The task is to find which of 10 crystals with the rock-salt structure has a minimum direct gap of 5.861 eV, within 0.200 eV. The minimum direct gap is calculated for one candidate at a time, with LDA (VWN) in FLEUR. The structures used here come from an earlier relaxation with r2SCAN. For every candidate, the mean atomic mass is already known. It is given in the table below.

```
candidate  mean atomic mass (u)
AlN                          20
GeTe                        100
LiF                          13
MgO                          20
PbSe                        143
ZnO                          41
SrO                          52
CsI                         130
PbTe                        167
MgSe                         52
```

Within crystals with the rock-salt structure, the minimum direct gap is mostly smaller where the mean atomic mass is higher. This rule from earlier results directs the search.

Candidate 1 is LiF, with a minimum direct gap of 9.080 eV. The value is above the target. The next candidate should have a higher mean atomic mass. GeTe has 100 u, and it gives 0.352 eV. A straight line through the last two results puts the target at a mean atomic mass of about 45 u. Among the remaining candidates, ZnO comes nearest, at 41 u. It gives 2.315 eV. The value is below the target. The next candidate should have a lower mean atomic mass. AlN has 20 u, and it gives 5.741 eV. The result matches the target of 5.861 eV within the tolerance. The search ends with this crystal.